Among 15 crystals of space group Cm that contain nitrogen, we look for one whose shear modulus is 27 GPa, to within 4 GPa. Each candidate is calculated separately with MACE-MPA-0, using MACE. The table below summarizes the formation energy of each candidate, taken from earlier calculations.

```
candidate,formation energy (eV/atom)
Al4In2As3N3,-0.4702
NaLi2C3N3O3,-1.1011
ScGaInN3,-0.6912
Sc3AlGaN5,-1.3731
Ta5WN3,-0.7950
HfTaNb5N7,-1.0965
Al3In2As4N,-0.3354
Al3AsPN,-0.6128
TiTaNb5N7,-1.0782
TaNb4VC2N4,-0.7384
Sc3AlGaInN6,-1.0907
Al2B3P3N2,-0.3683
In3AsPN,-0.0090
ZrTaNb5N7,-1.0735
Ge4SN4O,-0.3498
```

The choice is guided by what earlier results show for crystals of space group Cm that contain nitrogen. Within this group, a higher formation energy mostly comes with a lower shear modulus.

Our starting candidate is Ge4SN4O. Its shear modulus turns out to be 45 GPa. Since the value is too high, the next candidate should have a higher formation energy. We take In3AsPN, with -0.0090 eV/atom, which gives 25 GPa. Since this falls within the tolerance, this crystal is the answer, found after two runs.